## Finding the pressure that gives YInMoSnS8 (I-4m2) a chosen lattice parameter a

For YInMoSnS8 (I-4m2), the task is to find the pressure at which the lattice parameter a equals 8.656 Å to within 0.010 Å. The runs below are PBEsol calculations done in GPAW. Calculations are available at 0, 1.5, 3 and 4.5 GPa and at no other settings.

At 4.5 GPa, the first run gives a value of 8.460 Å. We know that pressure usually shortens the lattice parameters. With the current value too low, this points to 1.5 GPa as the next setting, which gives 8.583 Å. A straight line through the last two runs reaches the target at about -0.3 GPa. The nearest available setting is 0 GPa, which gives 8.659 Å. This is within the tolerance, so the search ends after three runs.